Among 13 crystals that contain titanium, one with an effective electron mass of 1.71 mₑ within 0.04 mₑ is sought. Each candidate is calculated separately using PBE in CP2K. The crystal structures had been relaxed with PBEsol before these calculations. For each candidate, the minimum direct gap is already known from earlier calculations and is shown in the table.

| candidate | structure | minimum direct gap (eV) |
|---|---|---|
| Ba3HfTi2O9 | Cm | 2.398 |
| HfTiSn2O8 | I-42m | 2.455 |
| BaSrZrTiO6 | I-4 | 2.490 |
| SrTiO3 | cubic perovskite | 2.221 |
| TiSnS2O2 | Cmmm | 0.490 |
| Ca2TiSnO6 | P4/mmm | 2.487 |
| Ba2TiSnO6 | P4/mmm | 2.080 |
| HfTi3O8 | Pm | 3.185 |
| ZrTi3O8 | C222 | 2.208 |
| TiHgO3 | R-3c | 1.466 |
| KLaTi2O6 | Pmm2 | 2.050 |
| Ba3Ti2SnO9 | Cmm2 | 2.479 |
| Ba3Ti2SnO9 | Pmm2 | 2.689 |

Among crystals that contain titanium, a larger minimum direct gap has mostly gone together with a larger effective electron mass in earlier results, and the choice was made accordingly.

1. Ba3HfTi2O9 is calculated first. Its effective electron mass is 0.67 mₑ.
2. Too low a value calls for a larger minimum direct gap. The next candidate, HfTi3O8 with 3.185 eV, gives 1.69 mₑ.

Since the result agrees with 1.71 mₑ, this crystal is the one that was looked for.